For Sb2Te2S (R3m) I look for the pressure that brings the density to 6.416 g/cm³ within 0.030 g/cm³. The runs are PBE+D3(BJ) calculations done in VASP 6.6.1. I can only run calculations at the following settings: 0, 1.5, 3 and 6 GPa.

A first calculation at 0 GPa yields 6.199 g/cm³.

So far the result is too low. It is known that pressure raises the density. This points me to 1.5 GPa, and that run gives 6.399 g/cm³.

With this value inside the tolerance, the search is complete after two runs.